## Search over strain along [110] under uniaxial stress for a target uniaxial stress of Ta2RuW (P4/mmm)

It is to be determined at which strain along [110] under uniaxial stress the uniaxial stress of Ta2RuW (P4/mmm) is 5.413 GPa, with a tolerance of 0.800 GPa. PET-OMat-S calculations in UPET are used for this. Calculations can be carried out only at the following settings: -3, -1.5, +1.5 and +3 %.

A first run was made at −3 %, giving −8.660 GPa.
The value obtained so far is too low. Since more stretching needs more tensile stress, the next run is made with +1.5 %, which gives 3.947 GPa.
Since the last step moved in the right direction but fell short, a run further on, at +3 %, was made and gave 7.755 GPa.
Between the neighbouring settings +1.5 % and +3 %, the results pass the target of 5.413 GPa, yet neither is within the tolerance. It is estimated by linear interpolation that the target is reached at about +2.1 %. The closest value obtained is 3.947 GPa, with +1.5 %.